Finding the biaxial strain in the (111) plane that gives SiSn (zinc blende) a target band gap

At what biaxial strain in the (111) plane does SiSn (zinc blende) reach a band gap of 0.792 eV, to within 0.030 eV? Calculations with MS2 in VASP 6.6.1 can settle this. Before these calculations, the structures had been relaxed with a different method, PBEsol. Only the following settings are available for the runs: -4.5, -3, -1.5 and 0 %.

A first calculation at 0 % comes out at 0.909 eV. Too high on the first try, and that try was already at one end of the range. So the remaining candidates all lie on one side, and the next run uses -1.5 %, giving 0.778 eV. That meets the target within the tolerance, and the search ends here.